# TiGeO4 (P312): solving for the biaxial strain in the (0001) plane that yields a given strain normal to the plane

Goal of this workflow: a strain normal to the plane of 0.14 % (within 0.03 %) for TiGeO4 (P312), reached by adjusting the biaxial strain in the (0001) plane. Each run is a PBEsol calculation in VASP. The set of settings that can be run is fixed to -1, -0.5, +0.5 and +1 %.

The first run, at +0.5 %, gives -0.13 %. The result so far is too low. Since a crystal that is stretched in a plane usually gets thinner across it, the next run moves to -0.5 %, which gives 0.13 %. The result falls within the tolerance, which completes the search.